## The lattice parameter a of CaH2 (fluorite) as a function of pressure

The aim is to find the pressure that brings the lattice parameter a of CaH2 (fluorite) to 5.20 Å within 0.01 Å, using PET-OMat-S+D3(BJ) calculations performed in UPET. The available runs are restricted to the settings 0, 1.5, 3 and 4.5 GPa.

The first run, at 0 GPa, gives 5.36 Å.

It is known that pressure usually shortens the lattice parameters. With the present value too high, the appropriate next setting is 1.5 GPa, and it gives 5.31 Å.

From the last two runs, a linear estimate puts the target at approximately 4.8 GPa. The next run is therefore at 4.5 GPa, the nearest setting available, and gives 5.21 Å.

The result agrees with the target of 5.20 Å within the tolerance, so no further run is needed.